Finding a crystal with a set Young's modulus among crystals that contain lithium

Which of 11 crystals that contain lithium has a Young's modulus of 99.4 GPa, within 4.0 GPa? I calculate the Young's modulus one candidate at a time with SevenNet-0 in SevenNet.

Known formation energies from earlier calculations, one per candidate:

```
candidate  structure  formation energy (eV/atom)
Li4HgGeO4       C2/m                     -1.3556
LiNbO3          R-3c                     -2.4800
LiGaSe2        I-42d                     -0.9157
LiInSn2O6         R3                     -1.7241
LiSc2NbO6         Pm                     -2.9566
Li6Hf2Se7       C2/c                     -1.2743
LiTlF4          R-3m                     -2.1128
Li3Ag3Sn2       Pmm2                     -0.2658
Li2TaNbO6       Amm2                     -2.5011
LiMg5O3F5        R3m                     -3.0112
KLi4TaO5         P-1                     -2.3127
```

I rely on a trend from earlier results for crystals that contain lithium: those whose formation energy is higher mostly have a Young's modulus that is lower.

1. My first run is for LiTlF4. The Young's modulus is 38.4 GPa.
2. Since the value falls short, I move to a lower formation energy and choose LiMg5O3F5 (-3.0112 eV/atom). The result is 103.0 GPa.

LiMg5O3F5 meets the target with 103.0 GPa, after two runs.